Target: a mean nearest-neighbour distance of 2.5246 Å within 0.0020 Å for AlNiCuMo (P4mm). Variable: biaxial strain in the (100) plane. Calculations: PBEsol, GPAW. Only the settings -2, -1, 0, +1 and +2 % are available for calculation.

Starting at 0 %: 2.5141 Å. It is known that stretching a crystal usually moves its atoms apart. With the value too low, the search moves to +1 %, which gives 2.5259 Å.

That meets the target of 2.5246 Å within the tolerance, so no further run is needed. Exact value 2.5246 Å: at about +0.89 %, by interpolation between runs.